Finding the biaxial strain in the (010) plane that gives Rb2K3Cl5 (C2/m) the wanted minimum direct gap

In this exercise, the biaxial strain in the (010) plane is varied until the minimum direct gap of Rb2K3Cl5 (C2/m) lies within 0.010 eV of 4.895 eV. The minimum direct gap is calculated with PBEsol in VASP 6.6.1. Runs can only be set up at the following settings: -1.2, 0, +1.2 and +2.4 %.

The search begins at +1.2 %, which gives 4.990 eV. The value is too high. One run alone does not tell the direction, so we try −1.2 % next and get 5.107 eV. The last two runs, joined by a straight line, point to about +3.1 %. At +2.4 %, the nearest setting available, the result is 4.899 eV. With this, the result is within the tolerance and we stop after three runs.